The aim was to find which of 9 films with (100) faces that contain nickel had a maximum atomic spin moment of 2.917 μB, within 0.090 μB. The maximum atomic spin moment was calculated for one candidate at a time with PBE in Quantum ESPRESSO. For reference, the candidates' densities of states near the Fermi level from earlier calculations were as follows.

```
candidate       crystal structure                     film  DOS within 0.2 eV of the Fermi level (states/eV per atom)
Ni2Pd(100)                   Immm                    6.6 Å                                                      1.884
Ni3Pd2(100)                  C2/m                    7.4 Å                                                      1.725
MnGaNi2(100)               I4/mmm                    5.7 Å                                                      0.663
Ni2Au(100)                   C2/m                   13.1 Å                                                      1.550
CoNi3PtRu(100)                  –  13 Å, Ru at the surface                                                      1.367
FeNiPt(100)                  Imm2                    5.4 Å                                                      1.123
Ni3Pt2(100)                  C2/m                   11.2 Å                                                      1.587
Co2NiIr(100)               P2_1/m                   10.3 Å                                                      1.244
FeNi3(100)                   Pmmn                    8.1 Å                                                      1.100
```

The choice of candidates followed a trend seen in earlier results for films with (100) faces that contain nickel: where the density of states near the Fermi level was higher, the maximum atomic spin moment was mostly smaller.

The first calculation, for Ni2Pd(100), returned 0.889 μB. Below target, so the search moved to a lower density of states near the Fermi level: Co2NiIr(100) (1.244 states/eV per atom) gave 2.022 μB. A straight line through the last two results put the target at a density of states near the Fermi level of about 0.738 states/eV per atom. Of the remaining candidates, MnGaNi2(100) came nearest (0.663 states/eV per atom) and gave 3.785 μB. Above target, so the search moved to a higher density of states near the Fermi level: FeNi3(100) (1.100 states/eV per atom) gave 2.962 μB. The match was found here, after four runs.